## Crystals of space group P6_3/mmc selected by their minimum optical phonon frequency

Among 8 crystals of space group P6_3/mmc, we search for one whose minimum optical phonon frequency equals 33.7 cm⁻¹ to within 3.0 cm⁻¹. Each candidate is calculated in turn with optB86b-vdW in VASP. Earlier calculations give the mean nearest-neighbour distance of each candidate, as listed in the following table.

```json
[
  {"candidate": "MoS2", "mean nearest-neighbour distance (Å)": 2.407},
  {"candidate": "WS2", "mean nearest-neighbour distance (Å)": 2.415},
  {"candidate": "MoTe2", "mean nearest-neighbour distance (Å)": 2.729},
  {"candidate": "LaZnSi", "mean nearest-neighbour distance (Å)": 2.704},
  {"candidate": "InC", "mean nearest-neighbour distance (Å)": 2.229},
  {"candidate": "Si", "mean nearest-neighbour distance (Å)": 2.357},
  {"candidate": "WSe2", "mean nearest-neighbour distance (Å)": 2.546},
  {"candidate": "MoSe2", "mean nearest-neighbour distance (Å)": 2.538}
]
```

Among crystals of space group P6_3/mmc, a larger mean nearest-neighbour distance has mostly gone together with a lower minimum optical phonon frequency in earlier results, and the search makes use of this. Starting with WSe2, we obtain a minimum optical phonon frequency of 22.0 cm⁻¹. This is too low, so a crystal with a smaller mean nearest-neighbour distance is chosen next: WS2, with a mean nearest-neighbour distance of 2.415 Å. It gives 26.2 cm⁻¹. Since the value is too low, we move to a crystal with a smaller mean nearest-neighbour distance, namely Si at 2.357 Å. Its result is 98.3 cm⁻¹. A linear estimate from the last two results suggests a mean nearest-neighbour distance near 2.409 Å. The closest remaining candidate is MoS2, with 2.407 Å, which yields 33.3 cm⁻¹. This meets the target: MoS2 has a value of 33.3 cm⁻¹, and the search is complete after four runs.